Goal: find the pressure at which the density of ScNbO4 (P-4m2) reaches 5.46 g/cm³, within 0.01 g/cm³. Calculated with rSCAN in VASP 6.6.1. We can compute at 0, 3, 6 and 9 GPa and at no other settings.

At 3 GPa the value is 5.38 g/cm³. 9 GPa is next, because pressure raises the density and the value so far is too low. It gives 5.53 g/cm³.

A line through the last two points hits the target near 6.2 GPa. Closest option is 6 GPa. Got 5.46 g/cm³. This is within the tolerance of the target. The search ends.